## Search over pressure for a chosen volume per atom of GaBAsN (P-6m2)

This search sought the pressure giving GaBAsN (P-6m2) a volume per atom of 15.736 Å³, within 0.070 Å³. All runs used PBE+D3(BJ) with Quantum ESPRESSO 7.5. Runs were possible only at 0, 0.5, 1, 1.5 and 2 GPa.

The first run, at 0.5 GPa, gave 16.757 Å³.
The last value came out too high. As pressure lowers the volume per atom, the appropriate side was clear, and 1.5 GPa produced 16.052 Å³.
From a straight line through the last two points, the target lay at about 1.95 GPa. A run at the nearest available setting, 2 GPa, returned 15.767 Å³.
This was close enough to 15.736 Å³ to end the search. In total it took three runs.